Identifying a crystal of suitable band gap among crystals of four elements

Which of 11 crystals of four elements has a band gap of 3.77 eV, within 0.10 eV? The band gap is calculated with RPBE in PySCF for one candidate at a time. Structural relaxation preceded these calculations and was performed with r2SCAN. The following table gives the known mean atomic mass of every candidate.

| candidate | mean atomic mass (u) |
|---|---|
| SnPb2Te2Se (Cm) | 144.5 |
| LaY2TaO7 (Cmcm) | 55.4 |
| BaHf2PbO6 (Amm2) | 79.8 |
| AlIn3Ag4Te8 (C2) | 114.0 |
| Zr3TiPd4Sn4 (P-43m) | 101.8 |
| AlInAg2Te4 (I-4) | 108.5 |
| CuAg4AuSn6 (R-3) | 117.0 |
| Si2Ge2SnC (P3m1) | 55.4 |
| CuAgAu4Sn6 (R3) | 139.3 |
| CuAg3Au2Sn6 (R-3) | 124.4 |
| ZrTiPd2Sn2 (P-4m2) | 98.2 |

Among crystals of four elements, a higher mean atomic mass mostly goes with a smaller value of band gap, according to earlier results. The search makes use of this.

For CuAg4AuSn6, the first candidate, the calculation gives 0.00 eV. The result lies below the target. The search therefore moves to LaY2TaO7, whose mean atomic mass is lower at 55.4 u, and obtains 3.73 eV. With this result the search for a crystal matching 3.77 eV is complete.